Selecting from crystals that contain calcium by effective electron mass

Among 11 crystals that contain calcium, one with an effective electron mass of 0.665 mₑ, within 0.020 mₑ, is sought. The effective electron mass is obtained with PBE in FLEUR MaX-R8.1, one candidate per run.

The following values of the minimum direct gap come from earlier calculations on the candidates.

| candidate | structure | minimum direct gap (eV) |
|---|---|---|
| BaCaTi2O6 | P4/mmm | 2.024 |
| CaF2 | fluorite | 7.368 |
| CaSc2SnO6 | R-3 | 4.002 |
| Ba2CaMoO6 | Fm-3m | 2.154 |
| CaPbTe2 | P4/mmm | 1.089 |
| Ca2SbF | R-3m | 0.919 |
| Ca2InAgO4 | P4/mmm | 1.708 |
| CaMgAsI | Pmm2 | 1.353 |
| RbCaScN2 | P-4m2 | 1.142 |
| NaCaIn3P4 | P-43m | 0.512 |
| CaMg2Sb2 | P-3m1 | 1.391 |

In earlier results for crystals that contain calcium, the minimum direct gap and the effective electron mass mostly rise together: a larger minimum direct gap comes with a larger effective electron mass. This is used to select candidates. For the first candidate, Ca2InAgO4, the effective electron mass comes out as 0.340 mₑ. The value falls short of the target, so the search moves to a larger minimum direct gap. CaSc2SnO6, at 4.002 eV, gives 0.658 mₑ. The value falls inside the tolerance. This is the crystal the search was for.